Which of 9 crystals of space group R3m has a volume per atom of 22.929 Å³, within 0.800 Å³? We calculate the volume per atom one candidate at a time with PBEsol in CP2K 2026.2. The table below lists the mean atomic mass of each candidate, which is already known.

```
candidate	mean atomic mass (u)
KPO3	23.6
Si3Sn7	91.5
AlGaSbAs	73.3
Si3Ge7	59.3
Al2GaInP4	45.3
Si3Pb7	153.5
ZrHfAl4C5	39.8
TiSnPb2O6	67.7
Hf2Ti2CN3	63.3
```

For crystals of space group R3m, earlier results mostly pair a higher mean atomic mass with a larger volume per atom. Candidates are picked with this in mind.

A first run on KPO3 yields 17.170 Å³. Below target, so we choose a higher mean atomic mass. Al2GaInP4 (45.3 u) gives 21.876 Å³. A linear estimate based on the last two results gives a mean atomic mass of about 50.2 u. Of the remaining crystals, Si3Ge7 is closest at 59.3 u, and its result is 22.589 Å³. Here the search ends, since this is the crystal that was looked for.